This section determines the thickness of a film with (110) faces that gives BN (zinc blende) a band gap of 3.737 eV, within 0.020 eV, from HSE06@PBE calculations in GPAW 26.7.0. All calculations use structures that we first relax with PBE. The available settings are limited to 3.8, 6.4, 9 and 11.5 Å.

We start at 3.8 Å and obtain 1.930 eV. The result at the extreme setting lies below the target, which leaves settings on a single side. Of these, 9 Å is the next to run, and it returns 3.783 eV. Since the results at 3.8 Å and 9 Å bracket the target, we calculate at 6.4 Å in between and obtain 3.726 eV. The result meets the target of 3.737 eV within the tolerance, so the search stops after three runs.